**Matching a target band gap within a set of crystals that contain antimony**

Here we search for a band gap of 0.626 eV, within 0.040 eV, among 10 crystals that contain antimony. Candidates are calculated one at a time with SCAN in VASP 6.6.1. The atomic positions and cell shapes were relaxed with r2SCAN first. We already know the mean atomic mass of all candidates. They are listed below.

```
candidate    structure  mean atomic mass (u)
GaAlSb2             Cm                  85.1
BiSbSe4           Cmcm                 107.8
AlSb            P4/mmm                  74.4
Ag5SbS4         Cmc2_1                  78.9
In3SbAsP            Pm                  95.4
TaBi2SbO8         Immm                  70.7
Ge2BiSb3Te8         Cm                 124.3
Ag10SbPS8           Cm                  74.4
V6BiSb3            R3m                  88.0
In2Ni6BiSb        Pmm2                  91.3
```

For crystals that contain antimony, a higher mean atomic mass mostly goes with a smaller band gap, according to earlier results. This helps us decide which candidate to try. Our first run is for AlSb, which gives 0.000 eV. That is too low, so the next candidate should have a lower mean atomic mass: TaBi2SbO8, with 70.7 u. It gives 0.626 eV. We are within the tolerance now, so the search stops here with this crystal after two runs.